## Biaxial strain in the (001) plane needed for a given in-plane stress in FeNi (Cm)

Runs with MEAM in LAMMPS 22 Jul 2025 are used to find the biaxial strain in the (001) plane at which FeNi (Cm) reaches an in-plane stress of −4.92 GPa. A deviation of up to 0.50 GPa is accepted. Calculations can be done for -2, -1, +1 and +2 % and for no other setting.

At +2 %, the first run yields 4.54 GPa. So far the result is too high. Since more stretching needs more tensile stress, the next run uses −1 %. The result is −2.47 GPa. Drawing a straight line through the last two results gives about −2.0 %. The nearest setting we can use is −2 %. There the value is −5.03 GPa. This is close enough to the target of −4.92 GPa. The search is complete.